We ask at which biaxial strain in the (0001) plane the strain normal to the plane of Hf4WC5 (R-3m) reaches 0.304 %, within 0.060 %, and answer this with calculations using PBEsol in the unnamed plane-wave code. We restrict the runs to -1, -0.5, +0.5 and +1 %, and no intermediate settings are computed.

A first run at +1 % returns −0.616 %.

The value so far is too low. Since a crystal that is stretched in a plane usually gets thinner across it, the search moves to +0.5 %, which gives −0.309 %.

A straight line through the last two runs reaches the target at about −0.50 %. The nearest available setting is −0.5 %, and it gives 0.312 %.

With this result inside the tolerance, the search concludes.